For PbSe (single layer), the question is which biaxial strain in its plane gives a band gap of 1.291 eV, to within 0.010 eV. It is answered with PBE calculations in Quantum ESPRESSO. The crystal structures had been relaxed beforehand with PBEsol. No settings other than 0, +1.2, +2.4 and +4.8 % are available for calculation.

At +2.4 %, the first result is 1.346 eV. This lies above the target, and one point gives no direction. A second run at +1.2 % returns 1.287 eV. That is close enough to 1.291 eV, and the search finishes here.